At which biaxial strain in the (100) plane does the in-plane stress of Na3BN2 (P2_1/c) reach 0.821 GPa, within 0.100 GPa? We answer this with r2SCAN calculations in VASP. Our calculations admit no settings other than -1.6, -0.8, +0.8 and +1.6 %.

We begin at −0.8 % and obtain −0.634 GPa. So far the value is too low. Given that more stretching needs more tensile stress, the search turns to +1.6 %, where the calculation yields 1.388 GPa. Drawing a straight line through the last two results, we expect the target at about +0.93 %. The nearest setting we can use is +0.8 %, which yields 0.756 GPa. The result is close enough to the target of 0.821 GPa, so no further run is needed.